Problem: find the thickness of a hydrogen-capped film with (110) faces at which the ionisation energy of C (diamond) reaches 3.84 eV within 0.04 eV. The ionisation energy is calculated with HSE06@PBE in GPAW. Structures: relaxed with r2SCAN prior to these calculations. Calculations are available only at the following settings: 3.8, 5, 6.3 and 7.5 Å.

A first calculation at 5 Å returns 4.07 eV. The value exceeds the target, and the direction of the dependence is not yet known. A second run at 6.3 Å gives 3.86 eV. The value at 6.3 Å, 3.86 eV, satisfies the target of 3.84 eV.